The aim is to find the strain along [001] under uniaxial stress at which PdPtSi2 (Pmc2_1) has a transverse strain of 0.307 % (within 0.070 %), using PBEsol calculations carried out with GPAW. At -2, -1, +1 and +2 %, and at no other setting, runs could be performed.

Starting at +2 %, the calculation yields -0.632 %. Because a crystal that is stretched in one direction usually shrinks across it, a result that is too low points to +1 % as the next setting. That run gives -0.314 %. The linear estimate based on the last two runs is about -1.0 %. Running at the nearest available setting, -1 %, yields 0.336 %. This lies within the tolerance, so the search ends here.